### Finding the biaxial strain in the (0001) plane at which GaInAs2 (R3m) reaches a set density

I want the biaxial strain in the (0001) plane at which GaInAs2 (R3m) has a density of 5.61 g/cm³, to within 0.02 g/cm³. The runs are LDA calculations in CP2K. I can only run the calculations at -1.2, 0, +1.2 and +2.4 %.

At 0 % the first run gives 5.57 g/cm³.

The last result is too low, and stretching a crystal usually lowers its density. I therefore chose -1.2 % as the next setting. Result: 5.67 g/cm³.

Search finished with no setting inside the tolerance. -1.2 % and 0 % sit next to each other and their results enclose 5.61 g/cm³. The better of the two is 0 %, giving 5.57 g/cm³. A straight line through both results crosses 5.61 g/cm³ at about -0.5 %.